**The ionisation energy of films with (010) faces that contain tin and a search for a target value**

This search covers 15 films with (010) faces that contain tin. The target ionisation energy is 3.173 eV, with a tolerance of 0.100 eV. One candidate at a time is calculated with r2SCAN, using the unnamed plane-wave code. For each candidate, earlier calculations provide the mean nearest-neighbour distance. The table collects these values.

| candidate | crystal structure | film | mean nearest-neighbour distance (Å) |
|---|---|---|---|
| Ag2SnTe2Se(010) | Cmc2_1 | 6.7 Å | 2.680 |
| Mg2SnS3(010) | Immm | 13.7 Å | 2.625 |
| Cu2SnTe3(010) | Imm2 | 6.4 Å | 2.558 |
| MgSn2Pb2Se5(010) | Imm2 | 12.0 Å | 2.754 |
| SnSiO4(010) | Cmmm | 15.9 Å | 1.839 |
| SnPb4Te2S3(010) | I4mm | 6.2 Å | 2.776 |
| ZnSnAsP(010) | Cc | 12.2 Å | 2.421 |
| GeSnSb2Te5(010) | Cm | 12.4 Å | 2.808 |
| SrSnS2(010) | P2_1/c | 17.5 Å | 2.686 |
| Ti2GeSnO8(010) | Immm | 9.8 Å | 1.896 |
| SrSnS3(010) | Pnma | 7.7 Å | 2.509 |
| SiGeSnN4(010) | P2_1/m | 4.7 Å | 1.761 |
| Na6ZnSn2(010) | C2/m | 11.0 Å | 2.905 |
| Sn2Te5(010) | C2/m | 4.3 Å | 2.777 |
| Ge2SnTe2S(010) | Cm | 8.4 Å | 2.587 |

We use a rule from earlier results for films with (010) faces that contain tin. In these crystals, the ionisation energy mostly falls as the mean nearest-neighbour distance rises. So a larger mean nearest-neighbour distance points to a lower ionisation energy.

We start with MgSn2Pb2Se5(010). The calculation gives 4.378 eV. The value lies above the target. So the next candidate should have a larger mean nearest-neighbour distance. We take Na6ZnSn2(010), whose mean nearest-neighbour distance is 2.905 Å. The result is 3.153 eV. This is within the tolerance of the target. This crystal is the one we were looking for.